This memo reports a search among 9 sheets that contain iodine for one with an electron affinity of 5.04 eV, to within 0.01 eV. Candidates are calculated one after another with PBEsol using CP2K 2026.2. From earlier calculations, the band gap of each candidate is:

| candidate | band gap (eV) |
|---|---|
| HgI2 | 1.8 |
| ZnSnI6 | 0.8 |
| Na2ReI4Br2 | 0.9 |
| ZnSnI2Br4 | 1.4 |
| Na2ReI3Br3 | 1.0 |
| Na2ReI6 | 0.9 |
| ZnSnI4Br2 | 1.0 |
| ZnGeI6 | 0.2 |
| Na2ReIBr5 | 1.1 |

Within sheets that contain iodine, the band gap and the electron affinity have tended to move in opposite directions: those with a larger band gap mostly have a smaller electron affinity. This informs the choice.

A first calculation for Na2ReIBr5 returns 5.01 eV. Too low. Moving to a smaller band gap, the next candidate is Na2ReI3Br3 (1.0 eV), which gives 5.02 eV. A straight line through the last two results puts the target at a band gap of about 0.8 eV. Of the remaining candidates, ZnSnI6 comes nearest (0.8 eV), and it gives 5.33 eV. The value is above target. A larger band gap should help, so Na2ReI4Br2 (band gap 0.9 eV) was run next and gives 5.03 eV. The crystal meets the requirement, so no further candidates are checked. Total: four runs.